**Finding the strain along [010] under uniaxial stress that gives AlGaIn3As5 (Cm) the wanted volume per atom**

The question is at which strain along [010] under uniaxial stress the volume per atom of AlGaIn3As5 (Cm) reaches 25.95 Å³, within 0.01 Å³. We answer it with PET-MAD-S 1.6 calculations in UPET. Runs exist for -1, -0.5, 0, +0.5 and +1 %. Those are the only settings we can pick from.

The first run, at +0.5 %, gives 26.13 Å³. The current value is too high. It is known that stretching a crystal usually gives it more volume. Following that, the next setting is -0.5 %, with a result of 26.01 Å³. A linear estimate from the last two points puts the target near -1.00 %. So we go to -1 %, the closest available setting, and get 25.95 Å³. So the result falls within the tolerance, and the search is finished after three runs.